Aim: among 10 crystals of space group Imm2 that contain tin, find one with a Young's modulus of 86.6 GPa (tolerance 3.0 GPa). Each candidate is calculated in turn with PET-OMat-S, using UPET 0.3.1. Volume per atom for each candidate, from earlier calculations:

```
candidate   volume per atom (Å³)
SiGeSn2                    28.94
GeSnPb                     34.46
Si4GeSn5                   28.23
Si3Ge10Sn3                 25.41
SiGe7Sn2                   25.89
SiGe2Sn3                   29.07
Si9Sn                      21.66
Si2GeSnC2                  15.41
Ge2Sn3Pb                   33.28
Ge4Sn5C                    26.80
```

Past results for crystals of space group Imm2 that contain tin: where the volume per atom is larger, the Young's modulus is mostly lower. Choosing candidates on that basis.

Started with SiGeSn2. Its Young's modulus comes out at 77.9 GPa. Since the last result is too low, tried Ge4Sn5C (a smaller volume per atom, 26.80 Å³) and got 80.2 GPa. From a linear estimate the target should lie at a volume per atom of about 20.85 Å³. The nearest candidate still untried is Si9Sn, at 21.66 Å³, which gives 129.8 GPa. The last two results, joined by a straight line, meet the target at a volume per atom of about 26.14 Å³. Of the remaining crystals, SiGe7Sn2 (25.89 Å³) is closest. It gives 86.3 GPa. This is the crystal sought (target 86.6 GPa). Search stopped after four runs.